### Density of states near the Fermi level as the selection criterion among crystals that contain tungsten

The aim was to find which of 10 crystals that contain tungsten had a density of states near the Fermi level of 0.11 states/eV per atom, within 0.02 states/eV per atom. The density of states near the Fermi level was calculated for one candidate at a time with WC in SIESTA. All structures were taken from prior relaxations with PBEsol. Known values of the mean atomic mass for the candidates were as follows.

<table>
<tr><th>candidate</th><th>structure</th><th>mean atomic mass (u)</th></tr>
<tr><td>WMoC</td><td>P3m1</td><td>97.27</td></tr>
<tr><td>TiWO4</td><td>I-4m2</td><td>49.28</td></tr>
<tr><td>Mg2WB6</td><td>P6/mmm</td><td>33.03</td></tr>
<tr><td>TaCu6W</td><td>P-6m2</td><td>93.26</td></tr>
<tr><td>TiAlW</td><td>Fmm2</td><td>86.23</td></tr>
<tr><td>CrWB8</td><td>C2/m</td><td>32.23</td></tr>
<tr><td>TiWBC</td><td>R3m</td><td>63.63</td></tr>
<tr><td>HfWSiC</td><td>R3m</td><td>100.61</td></tr>
<tr><td>Ta2RuW</td><td>P4/mmm</td><td>161.70</td></tr>
<tr><td>W4GeC3</td><td>P-43m</td><td>105.50</td></tr>
</table>

For crystals that contain tungsten, earlier results indicated that the density of states near the Fermi level was mostly higher when the mean atomic mass was higher. Candidates were picked on that basis.

First, Ta2RuW was calculated. Its density of states near the Fermi level came out as 0.43 states/eV per atom.

Above target, so the search moved to a lower mean atomic mass: HfWSiC (100.61 u) gave 0.40 states/eV per atom.

The result lay above the target. The next candidate, TiWO4, had a lower mean atomic mass (49.28 u) and gave 0.30 states/eV per atom.

Too high. A lower mean atomic mass was sought, and CrWB8, at 32.23 u, gave 0.11 states/eV per atom.

With this result inside the tolerance, the crystal was identified and no further candidates were examined. The search used four runs.